Tuning the density of states near the Fermi level of MnCrSe2 (P-3m1) through the pressure

Calculations with r2SCAN in GPAW locate the pressure at which the density of states near the Fermi level of MnCrSe2 (P-3m1) comes to 0.49 states/eV per atom, accepting a deviation of 0.01 states/eV per atom. The calculations start from structures relaxed with PBE. We compute this quantity only at 0, 2.5, 5 and 10 GPa.

The search begins at 0 GPa, which yields 0.57 states/eV per atom. The search starts at one end of the range, where the value turns out too high. The remaining settings all lie on one side, and the run with 2.5 GPa returns 0.53 states/eV per atom.

A straight line through the last two runs reaches the target at about 5.0 GPa. The nearest available setting, 5 GPa, gives 0.49 states/eV per atom. With this value inside the tolerance around the target of 0.49 states/eV per atom, the search concludes.